The aim of this search is the thickness of a film with (10-10) faces that brings the density of states near the Fermi level of Ti (hcp) to 1.78 states/eV per atom within 0.03 states/eV per atom. All runs use PBE in CP2K 2026.2. My runs are restricted to 5.1, 7.6, 10.2 and 12.7 Å.

My first calculation was at 5.1 Å. The result is 2.12 states/eV per atom. Since the first value, taken at one end of the available settings, was too high, the remaining candidates all lie on a single side. Next comes 7.6 Å, and it gives 1.77 states/eV per atom. That is close enough to the target of 1.78 states/eV per atom, and the search ends here.